**Finding the pressure at which ScS (rock salt) reaches a given volume per atom**

Using LDA in CP2K 2026.2, we search for the pressure at which the volume per atom of ScS (rock salt) lies within 0.05 Å³ of 16.50 Å³. Only the settings 0, 2, 4 and 8 GPa are open to calculation, so the search proceeds over this list alone.

Our first run is made at 4 GPa, and it gives 16.02 Å³.
So far the value is too low. Since pressure lowers the volume per atom, the next setting should lie on the side that corrects this, and we therefore try 0 GPa, which gives 16.52 Å³.
Since this is close enough to the target of 16.50 Å³, no further runs are needed.